The strain along [0001] under uniaxial stress at which ScFeBi2O6 (R3) reaches a given volume per atom

The runs below search for the strain along [0001] under uniaxial stress that gives ScFeBi2O6 (R3) a volume per atom of 13.56 Å³, allowing 0.02 Å³ either way. They were done with MACE-MPA-0 in MACE 0.3.16. Within this data set, results can only be looked up at -1.2, 0, +1.2 and +2.4 %.

The search starts at 0 %, where the result is 13.67 Å³.
We know that stretching a crystal usually gives it more volume. With the value so far too high, the next run is placed at −1.2 %. It gives 13.56 Å³.
This is within the tolerance, and the search ends after two runs.